Target: a minimum optical phonon frequency of 53.7 cm⁻¹, within 3.0 cm⁻¹, among 9 crystals of space group P-4m2. Calculations run one candidate at a time, with PBEsol in Quantum ESPRESSO 7.5.

The mean atomic mass is already known for every candidate and is listed below.

```
candidate,mean atomic mass (u)
ZnHgS2,83
HfSnC2,80
CsKMgTe2,90
GaBSb2,81
SiGeSn2,85
HgPbS2,118
NaHfCuN2,59
ZnCuO2,40
GaBiN2,77
```

In crystals of space group P-4m2, mean atomic mass is a useful guide, since earlier results mostly pair a higher mean atomic mass with a lower minimum optical phonon frequency.

1. Starting with NaHfCuN2: 74.8 cm⁻¹.
2. Since the value is too high, GaBiN2 is tried next for its higher mean atomic mass of 77 u. It gives 119.0 cm⁻¹.
3. GaBiN2 breaks the rule of thumb: its result lies further from the target. The mean atomic mass does not settle everything, and the search continues. Since the value is too high, HgPbS2 is tried next for its higher mean atomic mass of 118 u. It gives 14.7 cm⁻¹.
4. Since the value is too low, SiGeSn2 is tried next for its lower mean atomic mass of 85 u. It gives 55.5 cm⁻¹.

This is the crystal sought, and the search ends.